The pressure is sought at which H3C8NOF2 (P2_1/c) has a lattice parameter c of 10.34 Å within 0.05 Å. Each run is an r2SCAN+D3(BJ)-ATM calculation in the unnamed plane-wave code. The choice of setting is restricted to 0, 2, 4 and 6 GPa.

A first run at 0 GPa yields 11.44 Å. The value so far is too high. Since pressure usually shortens the lattice parameters, the next setting is 4 GPa, which gives 10.57 Å.

Right direction, too short a step. The next run, further on at 6 GPa, gives 10.34 Å. The target 10.34 Å is met within the tolerance, which ends the search after three runs.